This search goes through 11 crystals that contain tellurium one at a time, calculating the maximum zone-centre phonon frequency without LO shift with SevenNet-0 in SevenNet, until one reaches 113 cm⁻¹ within 20 cm⁻¹.

Known values of mean atomic mass for all candidates:

```
candidate    structure  mean atomic mass (u)
Cd2PbTe2Se          Cm                127.70
CaTiTeO2          P3m1                 49.51
YGeSbTe4         I-4m2                113.39
ZnHg2Te2S         Imm2                125.64
Zn4TeSe2S         P3m1                 72.39
Cd7HgTe2S6        P3m1                 89.69
GeBiSbTe4        I-4m2                130.54
Hg8Te3Se2S3       P4mm                140.10
LaTiTeO2        P4/mmm                 69.28
KSrLaTeO6        F-43m                 48.92
ZnSn3Te4         Pm-3m                116.49
```

Previous results suggest that, for crystals that contain tellurium, the maximum zone-centre phonon frequency without LO shift is mostly lower where the mean atomic mass is higher. Candidates are picked with this in mind.

The calculation for LaTiTeO2, the first candidate, gives 344 cm⁻¹. That is too high, so a crystal with a higher mean atomic mass is next: YGeSbTe4, whose mean atomic mass is 113.39 u. It gives 148 cm⁻¹. On a straight line through the last two results, the target would lie at a mean atomic mass of roughly 121.27 u. Among the remaining candidates ZnHg2Te2S comes closest, with 125.64 u. It gives 215 cm⁻¹. ZnHg2Te2S does not follow the rule of thumb: its result is further from the target. Mean atomic mass alone is not enough to guide the choice, and we go on. As the result is above the target, the next candidate should have a higher mean atomic mass. GeBiSbTe4, at 130.54 u, comes out at 104 cm⁻¹. This crystal meets the target of 113 cm⁻¹, so no further candidates need checking.